The volume per atom of AlN (wurtzite) was to be brought to 10.60 Å³, within 0.01 Å³, by choosing the biaxial strain in the (11-20) plane. Each run used MEAM in LAMMPS 22 Jul 2025. Runs were possible only at 0, +0.8, +1.6 and +2.4 %.

Run 1 was made at 0 % and gave 10.44 Å³. The last value came out too low. As stretching a crystal usually gives it more volume, the appropriate side was clear, and +0.8 % produced 10.52 Å³. A straight line through the two latest runs gave about +1.60 % for the target, so the next run was at +1.6 %, the closest available. It gave 10.60 Å³. This was close enough to 10.60 Å³ to end the search. In total it took three runs.